## Screening crystals that contain arsenic for a target band gap

Goal: find a crystal among 14 crystals that contain arsenic with a band gap of 0.40 eV ± 0.08 eV. Each candidate gets its own HSE06+D3(BJ) run in VASP. Structures: relaxed earlier with PBEsol, then used as they were. For reference, the mean atomic mass of each candidate, known beforehand:

```
candidate         structure  mean atomic mass (u)
Ga3SbAs2               P3m1                 80.13
CdGeAs2               I-42d                 83.72
BAs             zinc blende                 42.87
Si2As3PO14               P1                 26.79
Al3Ga2InAs6              P1                 65.40
Ga4InAs2P3               P1                 63.65
Al2In3SbAs4              Cm                 81.99
AlBAsN                  R3m                 31.68
Al4GaAs2P3               Cm                 42.04
Al2GaIn3Sb3As3           Cm                 88.18
Al3As2P                P3m1                 43.63
Al2GaIn2As2P3            Pm                 59.61
In4SbAs2P               R3m                 95.23
Al3GaSbAs3             Ima2                 62.15
```

For crystals that contain arsenic, previous results show the band gap is mostly smaller where the mean atomic mass is higher. We use this to pick the next candidate. Candidate 1 is BAs, with a band gap of 1.85 eV. Too high. Going to a higher mean atomic mass, I picked Al3Ga2InAs6 (65.40 u), which gives 1.93 eV. With Al3Ga2InAs6, the result moved off target despite its mean atomic mass. The search goes on. Because the value exceeds the target, In4SbAs2P is tried next, since its mean atomic mass of 95.23 u is higher. It returns 0.00 eV. A straight line through the last two results puts the target at a mean atomic mass of about 89.05 u. Among the remaining candidates, Al2GaIn3Sb3As3 comes nearest, at 88.18 u. It gives 0.00 eV. Too low. Going to a lower mean atomic mass, I picked Ga3SbAs2 (80.13 u), which gives 0.35 eV. This result fits, so this crystal is the answer and the search ends.